Among 12 crystals that contain thorium, one is sought whose Debye temperature equals 299 K to within 20 K. Candidates are calculated in turn with PET-MAD-S 1.6, using UPET 0.3.1. The table below gives, for each candidate, the mean nearest-neighbour distance obtained in earlier calculations.

| candidate | mean nearest-neighbour distance (Å) |
|---|---|
| ThGeSe (I4/mmm) | 2.993 |
| ThSc3As4 (Pm-3m) | 2.843 |
| ThTiB4 (Cmmm) | 2.063 |
| ThVB4 (Cmmm) | 2.019 |
| ThBrN (P4/nmm) | 2.675 |
| Th3AlGa2Rh3 (Amm2) | 2.783 |
| ThSc (P4/mmm) | 3.409 |
| Th2Ag (I4/mcm) | 3.107 |
| Th3Al2 (P4/mbm) | 3.004 |
| ThSn3 (Cu3Au type) | 3.329 |
| ThLaRu6B4 (P6/mmm) | 2.347 |
| Th3Y (Cu3Au type) | 3.556 |

Among crystals that contain thorium, a larger mean nearest-neighbour distance has generally gone together with a lower Debye temperature in earlier results, and the search makes use of this.

For ThSc3As4, the first candidate, the calculation yields 365 K. The value lies above the target. The search therefore turns to Th3Al2, whose mean nearest-neighbour distance of 3.004 Å is larger, and obtains 169 K. Drawing a straight line through the last two points, one expects the target at a mean nearest-neighbour distance of roughly 2.897 Å. ThGeSe, with 2.993 Å, lies nearest to this and yields 286 K. Since this result is within the tolerance, the crystal in question is the one looked for.